We want the strain along [001] under uniaxial stress at which the volume per atom of Ge2SnPb (P-4m2) reaches 29.64 Å³, within 0.01 Å³, and we find it with PBEsol calculations in GPAW. The runs are limited to -3, -2, -1 and 0 %, and nothing in between.

We start at 0 % and get 29.91 Å³.

Right now we are too high. Here the physics helps: stretching a crystal usually gives it more volume. That points us to -1 %, which gives 29.81 Å³.

If we draw a straight line through the last two points, it reaches the target near -2.7 %. We run the closest available setting, -3 %, and get 29.64 Å³.

This one lands close enough to 29.64 Å³, inside the tolerance, and the search ends.

Below, the runs appear in the order we made them, each one as described above.

<table>
<tr><th>strain (%)</th><th>volume per atom (Å³)</th></tr>
<tr><td>0</td><td>29.91</td></tr>
<tr><td>-1</td><td>29.81</td></tr>
<tr><td>-3</td><td>29.64</td></tr>
</table>